# On the strain along [11-20] under uniaxial stress needed for a given density in GaAs (wurtzite)

Calculations with PBEsol in VASP 6.6.1 are used to find at which strain along [11-20] under uniaxial stress the density of GaAs (wurtzite) comes to 5.22 g/cm³, within 0.01 g/cm³. Runs could be performed at 0, +1.2, +2.4 and +3.6 % and at no other settings.

A first calculation at 0 % gives 5.29 g/cm³.

Here the value was too high, and stretching a crystal usually lowers its density. The next setting chosen on that basis was +1.2 %, giving 5.26 g/cm³.

Drawing a straight line through the last two results puts the target near +2.8 %, so the next run is at +2.4 %, the closest setting available. It gives 5.22 g/cm³.

The result falls within the tolerance, which concluded the search.